Candidates: 9 point defects in crystals that contain carbon. Wanted: a defect formation energy of 4.3 eV, tolerance 0.2 eV. The defect formation energy is computed candidate by candidate with MACE-MPA-0 in MACE 0.3.16.

Earlier calculations give the outward shift of the neighbours for every candidate. These values are listed here.

```
candidate,crystal structure,defect,mean outward shift of neighbours (Å)
Si5SnC6,P31m,"C vacancy (site 2 of 3), cell of 35 atoms",-0.073
LiBC,P6_3/mmc,"B vacancy, cell of 53 atoms",0.214
Zr2Hf3CN4,Cm,"Hf vacancy (site 2 of 3), cell of 29 atoms",0.104
TiNbC2,R-3m,"Nb-on-Ti antisite, cell of 28 atoms",0.027
Ti4CN3,Pm-3m,"Ti vacancy (next to 2 C and 4 N), cell of 31 atoms",0.045
Si2Ge3C3,P3m1,"Ge-on-Si antisite (site 1 of 2), cell of 32 atoms",0.011
Si9SnC2,Cm,"C vacancy (next to 4 Si), cell of 35 atoms",-0.226
ScNbC2,R-3m,"Sc-on-Nb antisite, cell of 28 atoms",0.050
Ti4Mo4C5,Cm,"C vacancy (site 1 of 4), cell of 25 atoms",0.034
```

Among point defects in crystals that contain carbon, a larger outward shift of the neighbours mostly goes with a higher defect formation energy. This is known from earlier results. The search uses it to pick candidates. First: the C vacancy in Si9SnC2. Result: 0.3 eV. That is too low. Next comes a crystal with a larger outward shift of the neighbours: the C vacancy in Ti4Mo4C5, at 0.034 Å. It gives 1.6 eV. Too low. So the next pick has a larger outward shift of the neighbours. The B vacancy in LiBC, with 0.214 Å, gives 4.4 eV. This is the crystal that was looked for. The search ends here.